## Picking a crystal by maximum zone-centre phonon frequency without LO shift from crystals of two elements

Question: which of the 12 crystals of two elements has a maximum zone-centre phonon frequency without LO shift of 985.5 cm⁻¹, within 30.0 cm⁻¹? I calculate the maximum zone-centre phonon frequency without LO shift with PET-OMat-S in UPET 0.3.1, one candidate at a time.

I already have the mean atomic mass for each of them:

```
candidate,structure,mean atomic mass (u)
CO2,P4_12_12,14.7
Cu3Rh,Cmme,73.4
AlMo2,fluorite,73.0
AgMo3,P4/mmm,98.9
BaH2,fluorite,46.4
MoC,rock salt,54.0
CoRu,Cmcm,80.0
Cu3Pd7,C2,93.6
VPt,CsCl type,123.0
TaAl3,Cmmm,65.5
Cu5Pt2,R-3m,101.1
NiAs2,Pnnm,69.5
```

My choice follows earlier results for crystals of two elements, in which a higher mean atomic mass mostly came with a lower maximum zone-centre phonon frequency without LO shift.

The first crystal I calculate is VPt, with a maximum zone-centre phonon frequency without LO shift of 118.8 cm⁻¹.

Too low, so next a crystal with a lower mean atomic mass: MoC, at 54.0 u. It gives 359.5 cm⁻¹.

The result is too low. Next is CO2, with a mean atomic mass of 14.7 u, which is lower. It gives 1224.6 cm⁻¹.

Too high. I switch to a higher mean atomic mass, choosing BaH2 at 46.4 u: 736.2 cm⁻¹.

No match found. I made four runs in total. The data so far and the search rule suggest the crystal should have a mean atomic mass from 14.7 u to 46.4 u, but every candidate left untried falls outside that range. The closest was CO2 (1224.6 cm⁻¹).